Using PBE in FLEUR, candidates among 10 crystals that contain antimony are calculated one by one until one has a maximum atomic spin moment within 0.10 μB of 3.90 μB. For each candidate, earlier calculations provide the density of states near the Fermi level:

<table>
<tr><th>candidate</th><th>DOS within 0.2 eV of the Fermi level (states/eV per atom)</th></tr>
<tr><td>FeRh2Sb (I4/mmm)</td><td>0.7</td></tr>
<tr><td>TmSb (rock salt)</td><td>6.4</td></tr>
<tr><td>MnCrSb2 (P-3m1)</td><td>0.6</td></tr>
<tr><td>Mn2PbSb (P-6m2)</td><td>0.5</td></tr>
<tr><td>Mn2FeCuSb2 (R3m)</td><td>0.4</td></tr>
<tr><td>InCo2Sb (P-6m2)</td><td>0.8</td></tr>
<tr><td>MnPtSb (half-Heusler)</td><td>0.3</td></tr>
<tr><td>CrSb (NiAs type)</td><td>0.6</td></tr>
<tr><td>MnSb (NiAs type)</td><td>0.6</td></tr>
<tr><td>MnAuSb (half-Heusler)</td><td>0.5</td></tr>
</table>

For crystals that contain antimony, earlier results suggest that a higher density of states near the Fermi level mostly comes with a smaller maximum atomic spin moment. The candidates are picked with this in mind.

1. First comes Mn2PbSb. Its maximum atomic spin moment is 3.36 μB.
2. To bring the value up, MnPtSb is taken next, since its density of states near the Fermi level is lower (0.3 states/eV per atom). The result is 3.92 μB.

Since this result meets the target within the tolerance, this crystal is the answer.